The share of Hf replaced by Nb that brings the density of states near the Fermi level of HfSi (Pnma) to 0.264 states/eV per atom ± 0.004 states/eV per atom is sought, using r2SCAN in the unnamed code. The answer must come from runs at 0, 6.25, 12.5 and 25 %, since these are the only settings that can be computed.

Run 1 is at 0 %: 0.255 states/eV per atom.

The opening run at the end of the available range fell short of the target. With one side excluded, 6.25 % is tried next. It gives 0.267 states/eV per atom.

The result lies within the tolerance, and no further runs are needed.

By interpolation, the setting for exactly 0.264 states/eV per atom is about 4.69 %.